The shortest interatomic distance of GaP (zinc blende) and the pressure needed to hit the target

I wanted to find the pressure at which GaP (zinc blende) has a shortest interatomic distance of 2.223 Å (tolerance 0.008 Å), so I ran the unnamed code with PBEsol at several settings. Of all the settings, only -2, -1, 0, 0.9, 2.1, 4.5, 9, 15 and 22.5 GPa are open to me for runs.

Starting at 0 GPa, I got a value of 2.355 Å. The value so far was too high. Since pressure usually brings the atoms closer together, I knew which side to go to, and the next run at 4.5 GPa gave 2.318 Å.

A linear estimate from the two latest runs gives about 16.05 GPa. The nearest available setting is 15 GPa, and there the result was 2.254 Å. A straight line through the last two runs reaches the target at about 20.09 GPa. The nearest setting I could use was 22.5 GPa, and it gave 2.219 Å. This is close enough to 2.223 Å, and the search ended with that run.